### Which pressure gives the wanted minimum direct gap for Sr2TiPbO6 (P4/mmm)

Target: a minimum direct gap of 0.99 eV for Sr2TiPbO6 (P4/mmm), within 0.02 eV. The setting to vary is the pressure. All runs use PBEsol in CP2K. Settings are fixed in advance. They are 0, 1.5, 3 and 6 GPa, and runs are possible at these only.

The search starts at 0 GPa. The result is 0.80 eV. The first run used the setting at one end of the range. Its value was too low. Only settings on one side remain. The next run uses 3 GPa. It gives 1.00 eV. The target is met. The search ends here, after two runs. Exactly 0.99 eV would lie at about 2.85 GPa. This follows from interpolation between the runs.